We searched 14 crystals that contain aluminium for a crystal whose effective hole mass equals 0.6 mₑ to within 0.1 mₑ, calculating one candidate at a time with PBE in Quantum ESPRESSO.

For each candidate, the minimum direct gap was already available from earlier calculations and is listed here.

<table>
<tr><th>candidate</th><th>structure</th><th>minimum direct gap (eV)</th></tr>
<tr><td>Al6InAs6P</td><td>Imm2</td><td>1.28</td></tr>
<tr><td>AlGa4P5</td><td>I-4</td><td>1.88</td></tr>
<tr><td>Y2ScAlO6</td><td>P-6m2</td><td>3.14</td></tr>
<tr><td>Al3GaIn2N6</td><td>P3m1</td><td>0.81</td></tr>
<tr><td>CaZrAl2O6</td><td>P4/mmm</td><td>2.42</td></tr>
<tr><td>Al3AsP2</td><td>Pmn2_1</td><td>1.32</td></tr>
<tr><td>SrZrAl6O12</td><td>C2</td><td>3.30</td></tr>
<tr><td>Al5Ga2InN8</td><td>P-42m</td><td>2.36</td></tr>
<tr><td>LuYAl2O6</td><td>R32</td><td>5.31</td></tr>
<tr><td>Y2Al3BN6</td><td>P3m1</td><td>1.75</td></tr>
<tr><td>AlGa3P4</td><td>Cm</td><td>1.39</td></tr>
<tr><td>AlB5P6</td><td>Cm</td><td>1.44</td></tr>
<tr><td>LuYAl2O6</td><td>P4/mmm</td><td>3.24</td></tr>
<tr><td>Al2GaInP4</td><td>P-4m2</td><td>1.65</td></tr>
</table>

For crystals that contain aluminium, previous results indicated that a larger minimum direct gap was mostly accompanied by a larger effective hole mass. This trend was used to choose the next candidate.

The initial candidate, LuYAl2O6 (P4/mmm), gave an effective hole mass of 0.8 mₑ. As the last result was too high, the search moved to a smaller minimum direct gap and took Y2ScAlO6 (3.14 eV), giving 1.5 mₑ. The result for Y2ScAlO6 moved away from the target, against the rule of thumb, so the minimum direct gap did not determine the outcome by itself. The search continued. As the last result was too high, the search moved to a smaller minimum direct gap and took AlB5P6 (1.44 eV), giving 0.3 mₑ. According to a linear estimate, the target corresponded to a minimum direct gap of about 1.86 eV. The next candidate was AlGa4P5 (1.88 eV), which gave 0.2 mₑ. For AlGa4P5, the value moved away from the target in spite of the rule of thumb. Other factors besides the minimum direct gap evidently played a role, and further candidates were calculated. Since the value fell short of the target, the next candidate had a larger minimum direct gap. This was CaZrAl2O6 (2.42 eV), which gave 0.8 mₑ. The straight line through the previous two results reached the target at a minimum direct gap of about 2.24 eV. Among those left, Al5Ga2InN8 was nearest, at 2.36 eV, and its result was 0.6 mₑ. With this result, the crystal that was looked for had been found.